The question here is which biaxial strain in the (001) plane gives B2SbAs (P-4m2) a density of 5.46 g/cm³, within 0.01 g/cm³. We calculate the density with PET-MAD-S 1.6, using UPET 0.3.1. Our runs are limited to the settings 0, +1.2, +2.4 and +3.6 %.

The first run, at +2.4 %, gives 5.55 g/cm³.

So far the result is too high. We know that stretching a crystal usually lowers its density. This points to +3.6 %, which yields 5.46 g/cm³.

The search stops here, with two runs in total, because this value matches 5.46 g/cm³ closely enough.